Worked solution: matching the work function of Mo (bcc) by choice of thickness of a film with (311) faces

I want the thickness of a film with (311) faces at which Mo (bcc) has a work function of 3.349 eV, to within 0.009 eV. To find it, I run PBEsol calculations in CP2K. Runs are only possible at 3.8, 4.7, 5.7 and 6.6 Å.

I start at 3.8 Å, which gives 3.713 eV. Starting from the extreme setting gave a value that is too high, so I move inward to 5.7 Å. The result is 3.351 eV. That is close enough to the target of 3.349 eV, and I stop.